At which strain along [0001] under uniaxial stress does the minimum direct gap of HfSeS (P3m1) reach 1.36 eV, within 0.01 eV? This is answered with rev-vdW-DF2 calculations in CP2K 2026.2. The accessible settings are limited to -4.5, -3, -1.5 and 0 %, and no intermediate values can be run.

The search starts at 0 %, which gives 1.60 eV. With the first run at the end of the available range and its result too high, all remaining candidates lie on one side. -3 % is tried next and gives 1.48 eV.

A run further on, at -4.5 %, follows because the last step went the right way but stopped short. It gives 1.36 eV. This is within the tolerance of the target, and the search ends.